The aim was to find the biaxial strain in the (0001) plane at which the volume per atom of SiC (R3m) came to 10.703 Å³, within 0.040 Å³. The runs used PET-MAD-S 1.6 in UPET. Only a fixed set of settings was available for the simulations: -2, -1, 0, +1 and +2 %.

The search began at 0 %, which gave 10.350 Å³.

The value so far was too low. Since stretching a crystal usually gives it more volume, the next run used +1 %, which gave 10.538 Å³.

The last two runs, joined by a straight line, pointed to roughly +1.9 %. At +2 %, the closest setting on offer, the result was 10.727 Å³.

This matched 10.703 Å³ closely enough, and the search was complete.